This workflow looks for the biaxial strain in the (001) plane that brings the strain normal to the plane of AlIn2BN4 (I-4) to −2.712 %, allowing a deviation of 0.200 %, and answers the question with r2SCAN calculations in the unnamed code. The available settings are -2, -1, +1 and +2 %, and runs at any other setting are not possible.

The first run, at −1 %, gives 1.223 %.

The value obtained so far is too high. Because a crystal that is stretched in a plane usually gets thinner across it, the search moves to +1 %, which gives −1.270 %.

The linear estimate from the last two runs is about +2.2 %. Taking the nearest available setting, +2 %, the calculation gives −2.590 %.

The target is met at +2 %, with −2.590 %, and the workflow finishes after three runs.